At what biaxial strain in the (0001) plane does the volume per atom of GePbB2O6 (R-3) come to 11.308 Å³, give or take 0.020 Å³? This search answers the question with SevenNet-0 calculations run in SevenNet. Runs are available at -3, -1.5, 0, +1.5 and +3 % and at no other settings.

We begin at -3 % and obtain 11.194 Å³.

The value obtained so far is too low. Since stretching a crystal usually gives it more volume, the next run uses 0 %, which gives 11.415 Å³.

Fitting a straight line through the last two runs, we expect the target near -1.5 %. The closest setting available is -1.5 %, and there the result is 11.312 Å³.

With 11.312 Å³ at -1.5 %, the target is met, and the search ends after three runs.

All runs discussed so far are collected in the following table, in the order they were carried out.

| strain (%) | volume per atom (Å³) |
|---|---|
| -3 | 11.194 |
| 0 | 11.415 |
| -1.5 | 11.312 |